Searching crystals of space group P4/mmm that contain tin for one with the wanted density of states near the Fermi level

The question was which of 9 crystals of space group P4/mmm that contain tin has a density of states near the Fermi level of 0.428 states/eV per atom, to within 0.009 states/eV per atom. I calculated the density of states near the Fermi level for one candidate at a time with r2SCAN in GPAW 26.7.0.

The mean atomic mass of each candidate, which was already available, is shown in the table that follows.

| candidate | mean atomic mass (u) |
|---|---|
| InSnTe2 | 122.18 |
| HgSnSe2 | 119.31 |
| ZnSnSeS | 73.78 |
| ZnSnSe2 | 85.51 |
| ZnSnTeSe | 97.67 |
| Cd7Sn | 113.20 |
| CdSnSe2 | 97.27 |
| SnPb | 162.95 |
| AuSn | 157.84 |

Past results for crystals of space group P4/mmm that contain tin show the mean atomic mass and density of states near the Fermi level rising together for the most part, with a higher mean atomic mass generally meaning a higher density of states near the Fermi level. That shaped the order of the search.

First up was ZnSnSe2, at 0.201 states/eV per atom.

Since the result is below the target, I picked InSnTe2, whose mean atomic mass is higher, at 122.18 u. It came out at 0.390 states/eV per atom.

That is too low, so the next candidate had a higher mean atomic mass: AuSn, at 157.84 u. It gave 0.430 states/eV per atom.

This crystal fits the target, so no further candidates needed checking.